At which biaxial strain in the (11-20) plane does the volume per atom of KNbO3 (R3m) reach 13.222 Å³, to within 0.030 Å³? Calculations with r2SCAN+D3(BJ) in the unnamed code can answer that. Runs are possible at -2, -1, 0, +1 and +2 %, and at no other settings.

Starting at 0 %, the calculation gives 12.863 Å³. It is well established that stretching a crystal usually gives it more volume. Given that the current value is too low, +1 % is the natural next choice, and it yields 13.040 Å³.

Going by a straight line through the last two runs, the target should be near +2.0 %. The nearest setting, +2 %, produces 13.227 Å³. That is within the tolerance, so the search ends after three runs.